The question is at which pressure the density of AlPt (P2_13) reaches 12.956 g/cm³, within 0.030 g/cm³. I approached it with r2SCAN calculations in the unnamed plane-wave code. Calculations can only be run at the following settings: 0, 1.5, 3 and 6 GPa.

At 0 GPa, the calculation gives 12.707 g/cm³. Because pressure raises the density, and the current value is too low, the appropriate next step is 1.5 GPa. The run there gives 12.799 g/cm³. Linearly, the target would be reached at about 4.1 GPa. The nearest setting available is 3 GPa, and it yields 12.889 g/cm³. Still short of the target, though moving the right way. A run further along, at 6 GPa, gave 13.062 g/cm³. The target of 12.956 g/cm³ falls between the results obtained at the neighbouring settings 3 GPa and 6 GPa. Neither is within the tolerance, so no setting is found. The closest result is the one for 3 GPa, namely 12.889 g/cm³. A linear estimate between the two points gives about 4.2 GPa.